Find the pressure that brings the volume per atom of Zr5Si2C3 (R-3m) to 15.09 Å³ within 0.05 Å³. Calculations use PET-OMat-S in UPET. Restrict the search to 0, 3, 6 and 12 GPa, since these are the only settings at which runs can be carried out.

At 0 GPa the result is 15.65 Å³.

At present the value is too high. It is known that pressure lowers the volume per atom, so the search moves to 6 GPa. This gives 15.10 Å³.

That is close enough to the target, so we stop here.